### Adjusting biaxial strain in the (110) plane to reach a chosen band gap in TlCl (rock salt)

The band gap of TlCl (rock salt) should come to 3.42 eV (tolerance 0.01 eV). The biaxial strain in the (110) plane is varied, and each setting is calculated with DD-r2SCANH in VASP. Structures used here were first relaxed at the PBEsol level. Runs can be done only at -2, -1, 0, +1 and +2 %.

Run 1, at 0 %, yields 3.63 eV. Too high so far, and one run does not show which way to go. A second run at -1 % gives 3.53 eV. Drawing a straight line through the two latest results points to roughly -2.1 %. At -2 %, the nearest setting, the value is 3.42 eV. Target reached, and the search ends after three runs.